### Picking one of the crystals that contain indium by its formation energy

The question here is which of 12 crystals that contain indium has a formation energy of -0.84 eV/atom, within 0.06 eV/atom. The formation energy is calculated with PBE in Quantum ESPRESSO, one candidate at a time.

We already know the mean atomic mass of all the candidates. They are listed here:

| candidate | mean atomic mass (u) |
|---|---|
| Sc3InO6 (Cm) | 35 |
| Sc3InN4 (Cmmm) | 38 |
| AlIn2AsP2 (P3m1) | 66 |
| Al4In2As5P (Cm) | 62 |
| In3SbN2 (I-4m2) | 82 |
| InCuAgAu (Pmm2) | 121 |
| In8As7P (Pm) | 92 |
| In4Sb2AsP (R3m) | 101 |
| YGa6InN8 (P-42m) | 46 |
| Ga3InSb4 (Amm2) | 101 |
| In8SbAsP6 (Cm) | 81 |
| Li7InO4 (C2/m) | 19 |

What helps here is that, for crystals that contain indium, earlier results show a higher mean atomic mass mostly going with a higher formation energy. I picked candidates on that basis. Starting with AlIn2AsP2, the result was -0.32 eV/atom. Too high, so the search moved to a lower mean atomic mass. The next candidate, YGa6InN8 with 46 u, gave -0.43 eV/atom. The value is too high, so the next choice was Sc3InN4, whose mean atomic mass is lower at 38 u. It came out at -1.34 eV/atom. After three runs, the search has come up empty. Going by the results so far and the rule we used to steer it, the crystal we want should have a mean atomic mass between 38 u and 46 u, but none of the remaining candidates falls in that range. The closest we got was YGa6InN8, at -0.43 eV/atom.